The aim of this part of the work was to locate the pressure for which the change in volume per atom of CoRuSi4 (P4/mmm) equals -7.431 % within a tolerance of 0.300 %. The calculations were carried out with PBE in VASP. Since runs are possible only at 4, 8, 12 and 16 GPa, the answer is restricted to these values.

At 12 GPa, the initial run gives -5.832 %. This value is too high, and since a single run does not show in which direction to proceed, a second calculation was performed at 16 GPa, giving -7.393 %. The result is thus within the tolerance, and the search concluded after two runs in total.